**Determination of the biaxial strain in the (100) plane that gives Y2ScInN4 (C2/m) a specified band gap**

The question considered here is the biaxial strain in the (100) plane at which Y2ScInN4 (C2/m) attains a band gap of 0.835 eV, with a tolerance of 0.005 eV. Calculations with LDA, carried out in CP2K 2026.2, are used to answer it. Calculations are available only at -1, 0, +1 and +2 %.

Initially, a run is made at 0 %. It returns 0.826 eV. The value lies below the target, but with only one point the direction in which to proceed is undetermined. A run at -1 % gives 0.838 eV.

This is within the tolerance of the target, and the search ends here. Interpolated between the calculated points, exactly 0.835 eV would be attained at about -0.75 %.